Let us find the shear strain between [11-20] and [1-100] at which Al3Ga2N5 (R3m) reaches a band gap of 2.84 eV, to within 0.01 eV. We try settings one at a time, calculating each with SIESTA 5.4.2 at the LDA level. Before these calculations, the crystal structures had been relaxed with PBEsol. Only the settings 0, +1.5, +3 and +4.5 % are open to us, so we work with these.

Run one is at +3 % and yields 2.93 eV. Since the result is too high and one point says nothing about the trend, we also try +4.5 %. This gives 2.84 eV. This meets the target of 2.84 eV within the tolerance, which took two runs in all.